Which of the crystals of space group Cm that contain sulfur meets a target formation energy

We look for the crystal among 10 crystals of space group Cm that contain sulfur whose formation energy is -0.3517 eV/atom, within 0.0400 eV/atom, and calculate the formation energy of one candidate at a time with LDA in SIESTA. Each candidate's mean atomic mass is known in advance, as the following table shows.

```
candidate      mean atomic mass (u)
Ti2Se3S                        60.8
Ge3Sn3Te3SeS2                  91.7
HfSnSe2S2                      86.5
Cd2SeS                         84.0
CoMoSe2S2                      62.8
Mg5CdSe4S2                     51.2
Cd2Sn2SeS3                     79.7
TaNbPdS6                       63.6
Zn4TeSe2S                      72.4
Ge3Sn3Te3Se2S                  95.6
```

Earlier results indicate that, within crystals of space group Cm that contain sulfur, the formation energy is mostly higher where the mean atomic mass is higher. This trend guides the selection.

First in line is Ti2Se3S, with a calculated formation energy of -1.3314 eV/atom. That is too low, so the next candidate has a higher mean atomic mass: Ge3Sn3Te3Se2S, at 95.6 u. It gives -0.3172 eV/atom. With this result, the search has found the crystal it looks for.